For Nb4Se3S5 (P3m1), the biaxial strain in the (0001) plane giving a density of 4.96 g/cm³ within 0.01 g/cm³ is sought by calculation (r2SCAN+D3(BJ), VASP 6.6.1). Available settings for the runs: 0, +1, +2 and +3 %. No other values can be run.

First run at 0 %: 5.19 g/cm³. Value too high at this point. Because stretching a crystal usually lowers its density, the correction points toward +2 %. Run at +2 %: 5.03 g/cm³. The last two runs, joined by a straight line, put the target near +2.9 %. At +3 %, the nearest setting, the result is 4.96 g/cm³. That meets the target 4.96 g/cm³ within tolerance. Search stopped after three runs.

Below is a list of each run from first to last.

| strain (%) | density (g/cm³) |
|---|---|
| 0 | 5.19 |
| 2 | 5.03 |
| 3 | 4.96 |